### Finding the pressure that gives Ti3AlN (Pm-3m) a chosen lattice parameter a

For Ti3AlN (Pm-3m), which pressure gives a lattice parameter a of 4.073 Å, within 0.002 Å? We answer this with calculations in Quantum ESPRESSO, using PBEsol. Only the settings 0, 1.5, 3 and 6 GPa are available for calculation.

A first calculation at 0 GPa yields 4.086 Å.

As things stand the result is too high. We know that pressure usually shortens the lattice parameters, and this points towards 1.5 GPa. That setting gives 4.074 Å.

The value lies inside the tolerance, so the search finishes with two runs.